Task: find the biaxial strain in the (0001) plane at which CaZn2Sb2 (P-3m1) has a density of 5.325 g/cm³, give or take 0.010 g/cm³. Each run uses r2SCAN in the unnamed code. The available settings are -2, -1, 0, +1 and +2 %. No others can be run.

We start at 0 %. The result is 5.398 g/cm³.

So far the value is too high. Since stretching a crystal usually lowers its density, the search moves to +2 %. The result is 5.261 g/cm³.

On a straight line through the last two results, the target lies at about +1.1 %. At +1 %, the nearest available setting, we get 5.328 g/cm³.

The target is met, so the search finishes.